Biaxial strain in the (010) plane and the density of Eu2MgO3 (Immm)

This section determines, by PBEsol calculations in VASP, the biaxial strain in the (010) plane for which the density of Eu2MgO3 (Immm) is 7.835 g/cm³, within 0.010 g/cm³. The admissible settings for a run are limited to -2.4, -1.6, -0.8 and 0 %.

The initial run is made at −2.4 % and gives 7.933 g/cm³. At this stage the result was too high. It is known that stretching a crystal usually lowers its density. Accordingly, the search moved to −0.8 %, where the calculated value was 7.752 g/cm³.

Drawing a straight line through the two latest results gives about −1.53 % for the target. The run is made at −1.6 %, the nearest available setting, and yields 7.838 g/cm³. This satisfies the tolerance. In total the search comprised three runs.